Take Cs2Pb2Br3Cl3 (P-4m2). We change its pressure until the density is 4.46 g/cm³, within 0.03 g/cm³. The calculations are PBEsol, done in the unnamed code. There are runs at 0, 1, 2 and 4 GPa. Those are the only settings we can use.

At 2 GPa, the first run gives 4.82 g/cm³.
The value came out too high. What we know is that pressure raises the density. So 1 GPa is the sensible next step. It gives 4.66 g/cm³.
From a straight line through the last two runs, the target sits at roughly −0.2 GPa. Running at 0 GPa, the closest option, gives 4.48 g/cm³.
That result falls inside the tolerance. The search ends here, with three runs in total.